### Screening crystals that contain phosphorus for a target static permittivity

Among 8 crystals that contain phosphorus, one with a static permittivity of 9.5, within 0.1, is sought. The static permittivity is obtained with r2SCAN+D3(BJ)-ATM in the unnamed plane-wave code, one candidate per run. For each candidate, the minimum direct gap from earlier calculations is given below.

| candidate | minimum direct gap (eV) |
|---|---|
| Al3AsP2 (P3m1) | 2.917 |
| AlP (zinc blende) | 3.998 |
| Al2AsP (Pmn2_1) | 1.726 |
| GaP (zinc blende) | 2.454 |
| BP (zinc blende) | 3.615 |
| AlGa2As2P (P3m1) | 1.524 |
| Ca2PH3O6 (P-62m) | 2.032 |
| AlP (wurtzite) | 2.949 |

The candidates are crystals that contain phosphorus. For such crystals that contain phosphorus, earlier results link a larger minimum direct gap with a lower static permittivity in most cases. The choice relies on this link. Starting with Al3AsP2, the result is 9.7. The value exceeds the target, so the search moves to a larger minimum direct gap. BP, at 3.615 eV, gives 8.8. Fitting a straight line to the last two points gives a target minimum direct gap near 3.072 eV. AlP (wurtzite), with 2.949 eV, is the nearest candidate left and gives 9.5. With this result the target of 9.5 is met, and the search stops after three runs.